Using r2SCAN in VASP, we calculate the minimum direct gap of 13 crystals of space group Pm one after the other until one reaches 2.0 eV within 0.1 eV. A relaxation with r2SCAN+rVV10 precedes these calculations and fixes the crystal structures. The following table lists the mean atomic mass of each candidate, which is known beforehand.

```
candidate	mean atomic mass (u)
Ge3PbS4	69
Ge3SnTeSe3	88
CdSn5S6	75
Mo4Te7Se	113
GeSnTeSe	99
Mg2ZnSn3O6	47
Mg2ZnGe3O6	36
W4Te7Se	142
Ge3PbTe4	117
Ge3PbSe4	93
Pb4Bi4Te5Se5	150
Ge2Sn2Se3S	81
WMoO6	47
```

The choice of the next candidate follows a trend seen in earlier results for crystals of space group Pm: a higher mean atomic mass mostly comes with a smaller minimum direct gap.

We begin with W4Te7Se, which gives 0.9 eV. Too low a value calls for a lower mean atomic mass. With 75 u, CdSn5S6 fits, and its calculation yields 0.9 eV. We are below the target and move to Mg2ZnGe3O6, whose mean atomic mass of 36 u is lower. This gives 2.0 eV. The result meets the target of 2.0 eV, so this crystal is the one sought.